**Tuning the mean nearest-neighbour distance of BeTe (zinc blende) by biaxial strain in the (111) plane**

Goal: a mean nearest-neighbour distance of 2.393 Å (within 0.001 Å) for BeTe (zinc blende), reached by changing the biaxial strain in the (111) plane. Calculations were done with GFN1-xTB in tblite. Runs were only possible at -0.8, 0, +0.8 and +1.6 %.

We started at 0 %, which gave 2.405 Å. Because stretching a crystal usually moves its atoms apart and the last result was too high, the next setting followed directly: −0.8 %. Its run gave 2.393 Å. This was close enough to 2.393 Å, which ended the search after two runs.